We look for the biaxial strain in the (0001) plane that brings the mean nearest-neighbour distance of Bi3Te2Se (P3m1) to 3.0251 Å, allowing a tolerance of 0.0010 Å. The calculations use PBE+D3(BJ) in VASP. Calculations are available only at -2.4, -1.6, -0.8 and 0 %, so the answer has to be one of these settings.

At 0 %, the starting point, the result is 3.0381 Å. The value so far is too high. Since stretching a crystal usually moves its atoms apart, the next setting to try is -0.8 %, which gives 3.0316 Å. Drawing a straight line through the last two results, we expect the target near -1.60 %. We therefore run at -1.6 %, the closest available setting, and obtain 3.0249 Å. We have thus reached 3.0251 Å within the tolerance, and the search finishes here.